I need the strain along [1-100] under uniaxial stress at which Ga2In2Se3S (P3m1) has a minimum direct gap of 0.406 eV, with a tolerance of 0.006 eV. To find it I ran PBE+D3(BJ) calculations in GPAW 26.7.0 at several settings. Only the following settings can be run: 0, +0.5, +1 and +1.5 %.

My first setting was 0 %, which gives 0.419 eV. The first run was at the end of the setting range, and its value was too high. With only one direction left, I moved to +0.5 %, which gave 0.388 eV. I found no setting that works. 0 % and +0.5 % are adjacent settings whose results bracket 0.406 eV, yet both miss it by more than the tolerance. The nearer one is 0 %, at 0.419 eV. Linear interpolation puts the target at roughly +0.21 %.